Using PBE+D3(BJ) in VASP, runs at several settings of thickness of a film with (10-10) faces are made until the electron affinity of InAs (wurtzite) lies within 0.040 eV of 4.254 eV. All structures come from an earlier relaxation with PBEsol, a different method. Results can be obtained for 3.7, 7.4, 11.2 and 14.9 Å, and for no other settings.

A first calculation at 7.4 Å yields 4.046 eV. Too low so far. A second run at 14.9 Å, needed to see the direction, gives 4.376 eV. The runs at 7.4 Å and 14.9 Å bracket the target. A run at 11.2 Å, between them, gives 4.229 eV. The search therefore ends here, after three runs, with a result close enough to 4.254 eV.